**Search over biaxial strain in the (100) plane for a target volume per atom in TiNbAl6 (C2/m)**

At which biaxial strain in the (100) plane does the volume per atom of TiNbAl6 (C2/m) come to 16.00 Å³, within 0.05 Å³? MACE-MPA-0 calculations in MACE 0.3.16 were used to find out. Runs were possible only at -2, -1, 0, +1 and +2 %.

A first calculation at -1 % returned 15.27 Å³.

It was known that stretching a crystal usually gives it more volume. As the current value was too low, the search moved to 0 %, which gave 15.51 Å³.

A straight-line estimate through the last two results gave roughly +2.0 %. Rounded to the nearest available setting, +2 %, this yielded 15.99 Å³.

The run at +2 % gave 15.99 Å³, which met the target of 16.00 Å³. In total, three runs were needed.